The maximum zone-centre phonon frequency without LO shift of crystals of four elements: a screening for a target value

The search covers 12 crystals of four elements. The target is a maximum zone-centre phonon frequency without LO shift of 403 cm⁻¹ with a tolerance of 10 cm⁻¹, and each candidate is calculated singly with PET-OMat-S in UPET. The table below lists the bulk modulus for each candidate. These values come from earlier calculations.

```
candidate,bulk modulus (GPa)
Zr4NbCrN6 (P-3m1),241.74
KEuCu5Pd5 (Cmm2),92.32
ZrHfTaN3 (P-3m1),268.32
Cs2SnPCl (P-6m2),17.90
Ga5Sb3AsP (R3m),50.77
Mg3Zn3Cd2Se8 (Cmm2),48.46
AlIn7Sb5As3 (P3m1),41.57
TiPdPt2Si4 (Pm),146.87
Al2GaIn2P5 (C2),71.61
MnAl2ReSn2 (P-4m2),101.60
Fe3Ag4Pd3Pt2 (P2/m),139.12
InCuAuBi (P3m1),69.76
```

In crystals of four elements, the maximum zone-centre phonon frequency without LO shift has mostly increased with the bulk modulus in earlier results. The search relies on this tendency when choosing candidates. For the first candidate, InCuAuBi, the maximum zone-centre phonon frequency without LO shift is 186 cm⁻¹. The value falls short of the target, so the search moves to a higher bulk modulus. The next candidate, Zr4NbCrN6, has 241.74 GPa. It yields 522 cm⁻¹. Too high a value calls for a lower bulk modulus. The candidate TiPdPt2Si4, with 146.87 GPa, is calculated next and gives 383 cm⁻¹. The search ends without a match. The results so far and the rule that guided the search put the bulk modulus of the wanted crystal between 146.87 GPa and 241.74 GPa. None of the untried candidates falls in that range. The closest result was that of TiPdPt2Si4, at 383 cm⁻¹.